## Finding the biaxial strain in the (0001) plane at which WSe2 (P6_3/mmc) reaches a given volume per atom

Our task is to locate the biaxial strain in the (0001) plane that brings the volume per atom of WSe2 (P6_3/mmc) to 21.157 Å³, within 0.100 Å³, by means of PBE+D3(BJ) calculations in VASP. Calculations are available only at the following settings: 0, +1.5, +3 and +4.5 %.

Starting at 0 %, we obtain 19.868 Å³. We know from physics that stretching a crystal usually gives it more volume. With the present value too low, the appropriate next setting is +3 %, and the calculation there gives 20.844 Å³.

A straight line through the last two runs reaches the target at about +4.0 %. The nearest available setting is +4.5 %, which gives 21.341 Å³. No available setting meets the target of 21.157 Å³. It lies between the results for the neighbouring settings +3 % and +4.5 %, but both fall outside the tolerance. The nearest result is that for +4.5 %, namely 21.341 Å³, and linear interpolation places the target at about +3.9 %.